**Screening crystals with the rock-salt structure for a target Fermi velocity**

Of 11 crystals with the rock-salt structure, the aim was to identify one with a Fermi velocity of 2.40 ×10⁵ m/s, to within 0.30 ×10⁵ m/s. The Fermi velocity was obtained with LDA in CP2K, candidate by candidate.

The table below lists the mean nearest-neighbour distance of the candidates, as obtained in earlier calculations.

| candidate | mean nearest-neighbour distance (Å) |
|---|---|
| NiSb | 2.58 |
| LaSe | 3.00 |
| CrN | 2.01 |
| AlSb | 2.83 |
| VB | 2.10 |
| AgF | 2.41 |
| ZrP | 2.60 |
| InP | 2.71 |
| CoSi | 2.29 |
| TiAs | 2.54 |
| ZrO | 2.25 |

Previous results for crystals with the rock-salt structure indicated that the mean nearest-neighbour distance and the Fermi velocity mostly rose together, with a larger mean nearest-neighbour distance usually meaning a higher Fermi velocity. This informed the selection.

First, ZrO was calculated, with a result of 8.35 ×10⁵ m/s. The value exceeded the target, and CrN, whose mean nearest-neighbour distance of 2.01 Å was smaller, was calculated next. It gave 2.63 ×10⁵ m/s. It was thus the crystal the search had aimed at, and no further candidates were examined.